### Picking from crystals that contain sodium the crystal closest to a target elastic constant C33

Target: an elastic constant C33 of 118 GPa, give or take 8 GPa. Candidates: 10 crystals that contain sodium. Method: MACE-MPA-0 in MACE 0.3.16, one crystal per run. For every candidate, the formation energy is available from earlier calculations. They are listed below.

| candidate | structure | formation energy (eV/atom) |
|---|---|---|
| Na2NbBiO6 | R3 | −1.9272 |
| NaAgS | I4/mmm | −0.6291 |
| KNaAu2 | P4/mmm | −0.2771 |
| Na6CS | P-6m2 | 0.1180 |
| NaScPBr | R3m | −1.3090 |
| NaLiTa2O6 | R32 | −2.8186 |
| NaNdBiI | P4/mmm | −1.0195 |
| Na3LiNb2Sb2O12 | R3 | −2.1557 |
| Na4Tl2SeC | R-3m | 0.1546 |
| Na2AgSn | P6_3/mmc | −0.1642 |

In earlier results for crystals that contain sodium, formation energy and elastic constant C33 mostly move in opposite directions: a higher formation energy, a lower elastic constant C33. That tells us where to look. First candidate: NaNdBiI. Its elastic constant C33 comes out at 63 GPa. Below target. Next is Na2NbBiO6, with a lower formation energy of −1.9272 eV/atom. Result: 80 GPa. The result is below the target, so we move to a lower formation energy. Na3LiNb2Sb2O12 has −2.1557 eV/atom and gives 216 GPa. So this is where the search stops. Going by the results so far and the rule we used to pick candidates, the crystal we want should have a formation energy between −2.1557 eV/atom and −1.9272 eV/atom. None of the untried candidates falls in that range. The closest we got was Na2NbBiO6's, at 80 GPa.